### Dependence of the minimum direct gap of MgO (rock salt) on thickness of a film with (001) faces

Aim: to find the thickness of a film with (001) faces at which the minimum direct gap of MgO (rock salt) reaches 3.55 eV, within 0.02 eV. Method: PBE+D3(BJ) calculations in Quantum ESPRESSO 7.5. The crystal structures had been relaxed beforehand with PBE. The protocol allows calculations at 4.2, 8.5, 12.7 and 17 Å and at no intermediate or further settings.

Starting at 12.7 Å, the calculation yields 3.62 eV.

This is too high. As the direction is not yet known, a second run is made at 17 Å, giving 3.65 eV.

Wrong direction, reversed. Next run at 4.2 Å: 3.32 eV.

The target is bracketed by the runs at 4.2 Å and 12.7 Å. A run at 8.5 Å, inside that range, gives 3.54 eV.

This meets the target of 3.55 eV within the tolerance, and the search stops here.